This example asks at which strain along [001] under uniaxial stress the volume per atom of Na2O (antifluorite) equals 13.97 Å³, to within 0.01 Å³. We answer it by calculations in SIESTA with PBEsol. Calculations are available only at the following settings: -3, -2, -1 and 0 %.

At −1 %, the first calculation gives 14.16 Å³.
The value so far is too high. Since stretching a crystal usually gives it more volume, the next setting should lie on the side this indicates, so we try −2 %. It gives 14.06 Å³.
From a straight line through the two most recent results, the target lies at about −2.9 %. So the next run is at −3 %, the nearest available setting. It gives 13.97 Å³.
This lies close enough to the target, and we stop here.